The aim is to identify which of 12 films with (110) faces has a work function of 4.62 eV, to within 0.06 eV. The work function is calculated with PBEsol in SIESTA, one candidate at a time. Earlier calculations provide the mean nearest-neighbour distance for every candidate. These values are collected below.

| candidate | crystal structure | film | mean nearest-neighbour distance (Å) |
|---|---|---|---|
| PtSn4(110) | Ccce | 8.4 Å | 2.710 |
| ZnRu2Ge(110) | P4/mmm | 8.4 Å | 2.540 |
| Ni4Au2SnSb(110) | – | 9 Å, Sb at the surface | 2.589 |
| Ni2PtSn(110) | – | 8 Å, Sn at the surface | 2.575 |
| Ti2ZnSi(110) | Pmmm | 6.8 Å | 2.675 |
| FeNi2Pt(110) | Pmmm | 4.2 Å | 2.428 |
| ScInCu2(110) | Heusler | 6.7 Å | 2.722 |
| W(110) | – | 9 Å, W at the surface | 2.680 |
| V(110) | bcc | 12.7 Å | 2.504 |
| AlNiCu(110) | – | 12 Å, Al at the surface | 2.429 |
| CaLiMg2(110) | P4/mmm | 7.7 Å | 3.019 |
| LuAu(110) | CsCl type | 14.8 Å | 2.936 |

Among films with (110) faces, a larger mean nearest-neighbour distance has generally been found to accompany a smaller work function in earlier results. The selection of candidates is guided accordingly. As the first candidate, Ti2ZnSi(110) is calculated, yielding a work function of 4.01 eV. To raise the result, a candidate with a smaller mean nearest-neighbour distance is selected, namely ZnRu2Ge(110) (2.540 Å). It yields 4.57 eV. With this result, the crystal sought has been found, the target of 4.62 eV having been met after two runs.